Using MACE-MPA-0 in MACE 0.3.16, we calculate the bulk modulus of 12 crystals that contain copper one at a time until one reaches 66.24 GPa, within 3.00 GPa. Each candidate has already had its volume per atom calculated, and these earlier results are summarised below.

| candidate | structure | volume per atom (Å³) |
|---|---|---|
| Al8Cu3Ag | C222 | 15.676 |
| InCuAu2 | Pmmm | 17.504 |
| Mn4CoNiCu2Sb4 | I-42m | 17.902 |
| CoCu2 | CdI2 type | 11.559 |
| Cu3AgRh2 | Pm | 13.848 |
| Zn2CdCuO4 | P3m1 | 13.277 |
| Al8CoCuRh2 | Cmmm | 16.233 |
| CuAu7 | C2/m | 17.453 |
| LiCuRu2O6 | R32 | 10.215 |
| Fe5CuSe6 | R-3 | 16.191 |
| Th2Cu | I4/mcm | 26.055 |
| Ba2La2CuO6 | I4/mmm | 17.316 |

Within crystals that contain copper, those with a larger volume per atom have in earlier results mostly shown a lower bulk modulus, so the volume per atom serves as a guide when choosing among the candidates.

The search starts with Zn2CdCuO4, for which the result is 112.59 GPa. That is too high, so the next candidate should have a larger volume per atom: Mn4CoNiCu2Sb4, with 17.902 Å³, which gives 82.38 GPa. The value is too high. A larger volume per atom should help, so we take Th2Cu, whose volume per atom is 26.055 Å³, and obtain 66.01 GPa. The search is thus finished after three runs, since this crystal is the one we set out to find.